We want to find the thickness of a film with (11-20) faces that brings the ionisation energy of AlAs (wurtzite) to 6.14 eV, with a tolerance of 0.02 eV, using PBE0@PBE calculations in GPAW 26.7.0. We start from structures that had already been relaxed with PBE. We are restricted to the settings 4, 8.1, 12.1 and 16.2 Å, and no other runs can be performed.

At 16.2 Å, the starting point, the result is 6.08 eV. With the first setting taken from one end of the range, the value it gives is too low, and so the search can only continue in one direction. Moving on to 8.1 Å, we obtain 6.27 eV. The target therefore lies between the results at 8.1 Å and 16.2 Å, so the next run is at 12.1 Å, which lies between them. It gives 6.15 eV. Since this is close enough to the target of 6.14 eV, no further runs are needed.